Finding the pressure that sets the lattice parameter a of Cu2O (Pn-3m)

At which pressure does the lattice parameter a of Cu2O (Pn-3m) reach 4.2196 Å, within 0.0070 Å? We answer this with r2SCAN calculations in GPAW. We can only run the calculations at 0, 4, 8 and 16 GPa.

A first calculation at 0 GPa returns 4.2639 Å. The value so far is too high. Since pressure usually shortens the lattice parameters, the next setting is 4 GPa. It gives 4.2229 Å. That is close enough to 4.2196 Å. The search stops after two runs.